At which pressure does the volume per atom of TiV3O8 (P2/m) come to 9.451 Å³, within 0.050 Å³? This was determined from PBEsol calculations performed in GPAW. Runs are available at 0, 5, 10 and 15 GPa and at no other settings.

The first calculation, at 0 GPa, gave 9.925 Å³. The current result was too high, and given that pressure lowers the volume per atom, the appropriate next setting was 10 GPa. This run returned 9.549 Å³.

As the shift was in the right sense but too small, the search continued to 15 GPa, where the value was 9.315 Å³. Although the target of 9.451 Å³ is bracketed by the results for 10 GPa and 15 GPa, two neighbouring settings, neither lies within the tolerance, so the search stops without a match. The closest result is 9.549 Å³, obtained with 10 GPa. Interpolating linearly, the target would be reached at roughly 12.1 GPa.